Calculations with G0W0@r2SCAN in VASP 6.6.1 determine at which biaxial strain in the (0001) plane the minimum direct gap of GaBAsP (R3m) reaches 2.23 eV, to within 0.03 eV. Before these calculations, all structures had been relaxed with HSE06. The accessible settings are limited to -1.2, 0, +1.2 and +2.4 %.

Run one, at 0 %: 2.09 eV. One run cannot show the direction for a value below the target. A run at +2.4 % is added and gives 1.75 eV. A straight line through the last two runs reaches the target at about -1.0 %. The nearest available setting, -1.2 %, gives 2.25 eV. The result lies close enough to 2.23 eV, within the tolerance, and the search is complete.